The question is which of 11 crystals that contain silver has a degree of spin polarisation near the Fermi level of 86 %, within 4 %. I calculated the degree of spin polarisation near the Fermi level with r2SCAN in the unnamed plane-wave code, one candidate at a time. These are the mean nearest-neighbour distance values from earlier calculations, one per candidate:

| candidate | structure | mean nearest-neighbour distance (Å) |
|---|---|---|
| TmInAg2 | Heusler | 3.010 |
| NiAgO2 | R-3m | 1.982 |
| NiAgO2 | P6_3/mmc | 1.982 |
| Ni2AgIr3 | P3m1 | 2.574 |
| V2AgSb3 | P-4m2 | 2.794 |
| TiAg3 | P6_3/mmc | 2.883 |
| Fe2Co3Ag3 | P4mm | 2.526 |
| TiCuAgW | P4mm | 2.701 |
| MnCuAgSnSe4 | I-4 | 2.476 |
| CrAg2O2 | P-3m1 | 2.069 |
| TiAg | I4_1/amd | 2.879 |

What helps here is that, in earlier results for crystals that contain silver, a larger mean nearest-neighbour distance has mostly come with a lower degree of spin polarisation near the Fermi level. So the mean nearest-neighbour distance can guide which one to check.

First up: Ni2AgIr3, with a degree of spin polarisation near the Fermi level of 13 %.

That's below the target. Next is NiAgO2 (R-3m), whose mean nearest-neighbour distance is smaller at 1.982 Å, and it gives 100 %.

The linear estimate from the last two results is a mean nearest-neighbour distance of about 2.077 Å. CrAg2O2 comes closest among those left, with 2.069 Å, and gives 85 %.

This one meets the target of 86 %, so the search ends here after three runs.